### Finding a crystal with a given ionisation energy among films that contain aluminium

Which of 13 films that contain aluminium has an ionisation energy of 4.701 eV, within 0.070 eV? To find out, we calculate the ionisation energy with HSE06+D3(BJ) in VASP for one candidate after another. The structures used here are not relaxed with the same method. They were relaxed earlier with PBE. For each candidate, the band gap from earlier calculations is as follows.

```
candidate	crystal structure	film	band gap (eV)
Al5Sb2As3(110)	–	10 Å, Sb at the surface	0.9
Al4AsP3(11-20)	R3m	3.9 Å	3.0
AlAs(110)	zinc blende	6.1 Å	0.9
Al3SbAsP(11-20)	P3m1	6.2 Å	0.7
AlGaBiSb(11-20)	R3m	6.7 Å	0.3
Al2Ga2InAs5(11-20)	R3m	8.2 Å	1.8
Al5As3P2(110)	–	10 Å, P at the surface	1.5
Al2O3(100)	C2/m	11.6 Å	6.0
Al3Ga2As3P2(100)	Imm2	8.0 Å	1.9
AlInS3(11-20)	R3c	12.7 Å	2.5
AlGa2SbAs2(11-20)	P3m1	8.3 Å	1.5
Al2GaAsP2(11-20)	P3m1	5.9 Å	1.1
Al2AsP(11-20)	R3m	7.9 Å	2.0
```

Earlier results for films that contain aluminium show that those with a larger band gap mostly have a higher ionisation energy. This guides the choice of the next candidate.

Starting with Al5Sb2As3(110), we obtain 5.195 eV. The result lies above the target, so the search moves to a smaller band gap. AlGaBiSb(11-20), at 0.3 eV, gives 4.746 eV. This crystal meets the target of 4.701 eV, and the search stops after two runs.